**The band gap across crystals that contain bromine: locating a target value**

Objective: one of 9 crystals that contain bromine with a band gap of 2.6 eV, to within 0.2 eV. Method: BLYP in VASP, one candidate per run. Crystal structures were relaxed beforehand with PBEsol.

The mean atomic mass of each candidate is known beforehand and listed below.

\begin{tabular}{lr}
\hline
candidate & mean atomic mass (u) \\
\hline
K2TlSbBr6 (Fm-3m) & 88.38 \\
K2GaTlBr6 (Fm-3m) & 83.17 \\
Li5BrCl4 (R-3m) & 25.64 \\
Cs2Ag4IBrCl4 (Pm) & 87.16 \\
K2ScTlBr6 (Fm-3m) & 80.70 \\
K5BrCl4 (R-3m) & 41.72 \\
K2AlTlBr6 (Fm-3m) & 78.90 \\
Na5BrCl4 (R-3m) & 33.67 \\
SrHgBr3 (R3c) & 105.58 \\
\hline
\end{tabular}

Among crystals that contain bromine, previous calculations indicate that those with a higher mean atomic mass mostly have a smaller band gap, which is used to select the next candidate. For K5BrCl4, the first candidate, the calculated band gap is 4.7 eV. The next candidate, K2AlTlBr6, has a higher mean atomic mass of 78.90 u, chosen because the last result was too high. Its result is 2.6 eV. This crystal meets the criterion. The search ends after two runs.